**Choosing the biaxial strain in the (001) plane at which MnNi3 (Cu3Au type) attains a required mean nearest-neighbour distance**

For MnNi3 (Cu3Au type), which biaxial strain in the (001) plane gives a mean nearest-neighbour distance of 2.504 Å, within 0.003 Å? We answer this with calculations in VASP, using PBE. The choice of settings is limited to -2.25, -1.5, -0.75 and 0 %, and no further values can be calculated.

We begin at -1.5 %, which gives 2.485 Å. The current value is too low. It is known that stretching a crystal usually moves its atoms apart, so the appropriate next step is -0.75 %, for which the value is 2.504 Å. The result falls within the tolerance, so no further runs are needed. In all, two runs were made.